The transverse strain of Ni3PtSi4 (Pm) was to be brought to -0.352 %, within 0.080 %, by choice of the strain along [001] under uniaxial stress. The runs used PBEsol in the unnamed code. The set of settings was fixed in advance at -2.4, -1.2, +1.2 and +2.4 %, so runs could be made at these values only.

The search began at +2.4 %, which gave -0.788 %. The value so far was too low. Since a crystal that is stretched in one direction usually shrinks across it, the next run used +1.2 %, which gave -0.394 %. The value lay within the tolerance, which ended the search.